Search over 11 crystals of space group P-31m. Target lattice parameter a: 6.5275 Å within 0.0800 Å. Each candidate is a separate r2SCAN+rVV10 calculation in VASP. Already available for all candidates: the mean atomic mass.

\begin{tabular}{lr}
\hline
candidate & mean atomic mass (u) \\
\hline
BiI3 & 147.4 \\
PbSb2O6 & 60.7 \\
TiMo2S6 & 48.0 \\
AlGeTe3 & 96.5 \\
TiV2S6 & 38.0 \\
BiBr3 & 112.2 \\
GeSn2Se6 & 87.1 \\
NiSb2O6 & 44.2 \\
Pt2SnS6 & 77.9 \\
NiAs2O6 & 33.8 \\
TiPt2S6 & 70.0 \\
\hline
\end{tabular}

Known trend for crystals of space group P-31m: mean atomic mass and lattice parameter a mostly rise together. The choice of candidates follows this.

Starting candidate: TiV2S6, with 5.7073 Å.

Too low. So the next pick has a higher mean atomic mass. TiPt2S6, with 70.0 u, gives 6.0104 Å.

By a straight line through the last two points, the target lies at a mean atomic mass of about 124.6 u. The next pick is BiBr3 (112.2 u), which gives 7.0990 Å.

A straight line through the last two results puts the target at a mean atomic mass of about 90.0 u. GeSn2Se6 comes nearest among those left, at 87.1 u. It gives 6.4981 Å.

This is the crystal the search was for. The search ends.